**MgGeO3 (R-3): matching a target volume per atom by adjusting the pressure**

For MgGeO3 (R-3), we look for the pressure at which the volume per atom comes to 9.79 Å³ within 0.03 Å³. All runs use PET-OMAD-S and are done in UPET. Runs can be done at 0, 4, 8 and 12 GPa, but not at any setting in between or beyond.

A first calculation at 12 GPa yields 9.21 Å³. The current result is too low. Given that pressure lowers the volume per atom, the setting 4 GPa is the sensible next step, and it yields 9.58 Å³. A straight line through the last two runs reaches the target at about -0.5 GPa. The nearest available setting is 0 GPa, which gives 9.79 Å³. This result is close enough, so no further runs are needed.

All runs from this study are collected in the following table, from first to last.

| pressure (GPa) | volume per atom (Å³) |
|---|---|
| 12 | 9.21 |
| 4 | 9.58 |
| 0 | 9.79 |